### Finding the share of In replaced by Al that gives In6AsP5 (R3) a chosen band gap

At which share of In replaced by Al does the band gap of In6AsP5 (R3) reach 0.855 eV, within 0.070 eV? This section answers the question with PBE+D3(BJ) calculations in SIESTA. Before these calculations, the structures had been relaxed with another method, PBE. The runs can only be made at the following settings: 0, 16.7, 50, 83.3 and 100 %.

The search begins with a run at 50 %, which gives 1.500 eV. The value is above the target. With only one run, the direction is not yet known, so we try 100 % next, which gives 1.911 eV. Since the last step went the wrong way, the next run is at 0 %, on the other side. The result is 0.435 eV. The last two runs define a straight line, which crosses the target at about 28 %. At 16.7 %, the nearest available setting, the result is 0.821 eV. This meets the tolerance, and the search finishes.